We search 8 films with (001) faces for a net spin moment per atom of 1.522 μB, within 0.040 μB, calculating one candidate after another with HSE06 in the unnamed code. The atoms sit where a prior PBEsol relaxation put them.

For each candidate, the density of states near the Fermi level is already known from earlier calculations, as listed here.

\begin{tabular}{lrrr}
\hline
candidate & crystal structure & film & DOS within 0.2 eV of the Fermi level (states/eV per atom) \\
\hline
ZrTiCo(001) & – & 10 Å, Zr at the surface & 0.517 \\
TiNbCo(001) & – & 10 Å, Nb at the surface & 0.515 \\
Gd10Y5Au3Te12(001) & – & 9 Å, Gd at the surface & 0.335 \\
AlGa2Fe4(001) & – & 10 Å, Ga at the surface & 0.260 \\
AlIn2Fe4(001) & – & 10 Å, In at the surface & 0.405 \\
AlFe4Si2(001) & – & 10 Å, Si at the surface & 0.233 \\
Al3Fe4(001) & – & 10 Å, Al at the surface & 0.282 \\
Ti2Co(001) & I4/mmm & 9.5 Å & 0.472 \\
\hline
\end{tabular}

We can use what is known for films with (001) faces. In earlier results, those with a higher density of states near the Fermi level mostly had a smaller net spin moment per atom, so that is how we pick.

We start with Ti2Co(001): 0.519 μB. Too low, which points to a lower density of states near the Fermi level. Al3Fe4(001), at 0.282 states/eV per atom, gives 1.419 μB. Fit a straight line to the last two results and the target falls at a density of states near the Fermi level of roughly 0.260 states/eV per atom. We take AlGa2Fe4(001), with 0.260 states/eV per atom, and get 1.455 μB. The result falls short, so we pick AlFe4Si2(001), whose density of states near the Fermi level is lower at 0.233 states/eV per atom. We get 1.546 μB. So AlFe4Si2(001) does it: 1.546 μB, reached in four runs.